Candidates among crystals that contain nickel with a prescribed mean nearest-neighbour distance

Which of 12 crystals that contain nickel has a mean nearest-neighbour distance of 2.467 Å, within 0.010 Å? The mean nearest-neighbour distance is calculated for one candidate at a time, with PBEsol in GPAW 26.7.0.

The mean atomic mass of each candidate is already known and is listed below.

```
candidate    structure  mean atomic mass (u)
CoNiIrW           Pmmm                123.42
MnCoNi2          F-43m                 57.81
NiPtSiGe          P4mm                 88.62
NiPdGe          P4/nmm                 79.25
Al5NiRh2          Pmm2                 49.93
CoNi2Cu          I-4m2                 59.97
NiCu              P2/m                 61.12
AlNi3C           Pm-3m                 43.01
NiIr              P3m1                125.46
Al3CoNiIr         P4mm                 65.13
NiCu2Ag3Bi2        R3m                115.92
Ni3PtSi4            Pm                 60.44
```

For crystals that contain nickel, earlier results indicate that the mean atomic mass and the mean nearest-neighbour distance mostly rise together. Candidates were therefore chosen on this basis. For the first candidate, MnCoNi2, a value of 2.422 Å is found. With the result too low, Al3CoNiIr is taken next, as its mean atomic mass of 65.13 u is higher. It gives 2.495 Å. A straight line through the last two results puts the target at a mean atomic mass of about 62.32 u. Of the remaining candidates, NiCu comes closest (61.12 u), and it gives 2.464 Å. The target of 2.467 Å is matched within the tolerance by this crystal, and the search was closed after three runs.